Candidates for a target elastic constant C12 among crystals of four elements

Among 13 crystals of four elements, one with an elastic constant C12 of 28.5 GPa, within 4.0 GPa, is sought. Calculations use PET-MAD-S 1.6 in UPET, one candidate per run. Candidate mean nearest-neighbour distances from earlier calculations are tabulated below.

```json
[
  {"candidate": "NbVRuC (P-6m2)", "mean nearest-neighbour distance (Å)": 2.23},
  {"candidate": "Mg3Zn3Se2S4 (R3)", "mean nearest-neighbour distance (Å)": 2.39},
  {"candidate": "Al3In2P4N (R3m)", "mean nearest-neighbour distance (Å)": 2.28},
  {"candidate": "Na4MgTe2Br2 (I4/mmm)", "mean nearest-neighbour distance (Å)": 2.83},
  {"candidate": "ZnCu2GeSe4 (I-4)", "mean nearest-neighbour distance (Å)": 2.41},
  {"candidate": "K2Cd2SbP (P3m1)", "mean nearest-neighbour distance (Å)": 2.91},
  {"candidate": "NbZn2BAs4 (I-4)", "mean nearest-neighbour distance (Å)": 2.24},
  {"candidate": "LiCuBrCl (P3m1)", "mean nearest-neighbour distance (Å)": 2.38},
  {"candidate": "YZrHCl (R3m)", "mean nearest-neighbour distance (Å)": 2.44},
  {"candidate": "HfTiSiN (R3m)", "mean nearest-neighbour distance (Å)": 2.29},
  {"candidate": "Li2ZrWO6 (R3)", "mean nearest-neighbour distance (Å)": 1.94},
  {"candidate": "ZrHf2TiN4 (I-4m2)", "mean nearest-neighbour distance (Å)": 2.23},
  {"candidate": "Na2MgZnAs2 (P-4m2)", "mean nearest-neighbour distance (Å)": 2.75}
]
```

Earlier results for crystals of four elements show that a larger mean nearest-neighbour distance mostly goes with a lower elastic constant C12. This guides the choice among crystals of four elements.

Starting with NbZn2BAs4, the calculated elastic constant C12 is 60.4 GPa. To bring the value down, a crystal with a larger mean nearest-neighbour distance is taken: YZrHCl, at 2.44 Å. Its result is 52.6 GPa. The last value is too high. Moving to a larger mean nearest-neighbour distance, the next candidate is Na2MgZnAs2, with 2.75 Å. It gives 11.4 GPa. The mean nearest-neighbour distance window set by the results and the search rule, 2.44 Å to 2.75 Å, contains no untried candidate, so the search ends without a match. The closest result was for Na2MgZnAs2, which gave 11.4 GPa.